Target: a strain normal to the plane of -0.96 % ± 0.10 % for Ti4Co4NiRu (P4/mmm), by adjusting the biaxial strain in the (001) plane. Calculations: PBEsol, VASP 6.6.1. Only the settings -1.5, -0.75, +0.75 and +1.5 % are available for runs.

The first run, at -1.5 %, gives 1.16 %. So far the result is too high. It is known that a crystal that is stretched in a plane usually gets thinner across it, so +0.75 % is the next setting to try. It gives -0.49 %.

A straight line through the two latest runs hits the target near +1.39 %, so the next run is at +1.5 %. It gives -0.95 %. That is close enough to the target of -0.96 %, and no further runs are needed.